This section looks for the biaxial strain in the (110) plane that gives BN (zinc blende) a density of 3.333 g/cm³, within 0.009 g/cm³. All runs use PBEsol in VASP. Calculations are available only at 0, +1, +2 and +3 %.

The first run is at 0 %. It gives 3.510 g/cm³. A result that is too high calls for a change of setting. The change is chosen because stretching a crystal usually lowers its density. +1 % is taken next. It yields 3.449 g/cm³.

A linear estimate gives about +2.9 %. The run is made at +3 %, as close as the settings allow. The result is 3.329 g/cm³. The target of 3.333 g/cm³ is met at +3 %, with 3.329 g/cm³. In total, three runs were needed.